The task is to find the biaxial strain in the (001) plane that brings the strain normal to the plane of Mo5SiB2 (I4/mcm) to 1.22 %, within 0.20 %. Each run uses r2SCAN in the unnamed plane-wave code. Only the settings -2.4, -1.2, +1.2 and +2.4 % are available for this search.

Starting at -2.4 %, the calculation gives 2.36 %. So far the result is too high, and a crystal that is stretched in a plane usually gets thinner across it. The next run therefore uses -1.2 % and yields 1.14 %. This result is close enough to 1.22 %, and the search ends after two runs.